Locating a prescribed shear modulus among crystals that contain selenium

This section reports on a search among 9 crystals that contain selenium for one with a shear modulus of 20.2 GPa, with a tolerance of 0.3 GPa. Each candidate is calculated in turn with HSE06+D3 in VASP 6.6.1.

Earlier calculations give the following values of the volume per atom for the candidates.

| candidate | structure | volume per atom (Å³) |
|---|---|---|
| Zr2SeS3 | P-3m1 | 23.95 |
| Al2SeS | Cm | 25.53 |
| ScSiSe3 | P-31m | 24.90 |
| Al2TeSe | P3m1 | 28.39 |
| ZrSe2 | CdI2 type | 25.89 |
| SeCO | R3m | 25.63 |
| ZrSeS | P2/m | 24.64 |
| Zr2Se3S | P-3m1 | 25.31 |
| Ga2TeSe | P3m1 | 27.95 |

Within crystals that contain selenium, earlier results suggest that the shear modulus is mostly lower where the volume per atom is larger. The candidates are chosen with this in mind.

The search started from ScSiSe3, for which the calculated shear modulus is 15.0 GPa. Because the result is too low, a candidate with a smaller volume per atom followed, namely Zr2SeS3 with 23.95 Å³. The calculated value is 20.0 GPa. This crystal meets the requirement, and the search is accordingly closed.